For CdTe (zinc blende), the task is to find the share of Te replaced by Se at which the volume per atom equals 33.413 Å³ to within 0.300 Å³. The runs below are MACE-MPA-0 calculations done in MACE. The set of allowed settings is limited to 0, 25, 50, 75 and 100 %.

The search begins with a run at 25 %, which gives 35.020 Å³. The result lies too high. One point alone does not show the trend, so we add a run at 75 %, which yields 31.800 Å³. Following a straight line through the last two points, the target should lie near 50 %. So the next run is at 50 %, the closest setting, and gives 33.345 Å³. Since this is close enough to 33.413 Å³, the search is complete.

The table below lists all the runs described above, in the order in which they were carried out.

| share replaced (%) | volume per atom (Å³) |
|---|---|
| 25 | 35.020 |
| 75 | 31.800 |
| 50 | 33.345 |